The question is at which strain along [111] under uniaxial stress the volume per atom of SrTiO3 (cubic perovskite) reaches 12.106 Å³, within 0.007 Å³. Calculations with SevenNet-l3i5+D3(BJ) in SevenNet 0.13.0 answer it. Runs could be performed at 0, +0.8, +1.6 and +2.4 % and at no other settings.

The search starts at 0 %, which gives 12.017 Å³.

The value so far is too low. Since stretching a crystal usually gives it more volume, the next setting is +0.8 %, which gives 12.064 Å³.

A linear estimate from the last two runs puts the target near +1.51 %. The closest setting available is +1.6 %, which gives 12.111 Å³.

The result meets the target of 12.106 Å³ within the tolerance, so the search stops here.

The table below summarizes every run, arranged in the sequence in which it was performed.

| strain (%) | volume per atom (Å³) |
|---|---|
| 0 | 12.017 |
| 0.8 | 12.064 |
| 1.6 | 12.111 |